We want the pressure at which MoAsBr (R3m) has a lattice parameter a of 3.2785 Å, to within 0.0010 Å, and we find it with r2SCAN+rVV10 calculations in VASP. Only 0, 0.5, 1 and 2 GPa are available as settings for the runs.

The first run, at 0 GPa, gives 3.2896 Å. Physics gives a clear hint here, since pressure usually shortens the lattice parameters. As the value so far is too high, the next step is 0.5 GPa, which yields 3.2838 Å. The linear estimate from the last two runs is about 0.96 GPa. The nearest setting to that is 1 GPa, and the run there gives 3.2781 Å. With this result inside the tolerance, the search is complete after three runs.